Using PBEsol in VASP, I look for the biaxial strain in the (010) plane at which the volume per atom of YSc3InN5 (Cm) equals 11.934 Å³, within 0.030 Å³. I can only run the calculations at -1, 0, +1 and +2 %, so the answer must be picked from these settings.

I begin with 0 %, which yields 12.114 Å³.

With the value too high, I look at what we know: stretching a crystal usually gives it more volume. This points me to −1 %, and that run gives 11.936 Å³.

The result lies within the tolerance, so I am done after two runs.